Which biaxial strain in the (001) plane brings the minimum direct gap of GaInAs2 (P-4m2) to 0.706 eV within 0.006 eV? HSE06 runs in VASP decide it. All structures had been relaxed with r2SCAN before these calculations. Runs are possible only at -0.8, 0, +0.8 and +1.6 %.

Start at 0 %, giving 0.672 eV. Below target, direction unknown. Second run at +1.6 %: 0.587 eV.

The last two points, joined by a straight line, give about -0.64 %. Closest available is -0.8 %, giving 0.702 eV. That meets the target of 0.706 eV within tolerance after three runs. Search complete.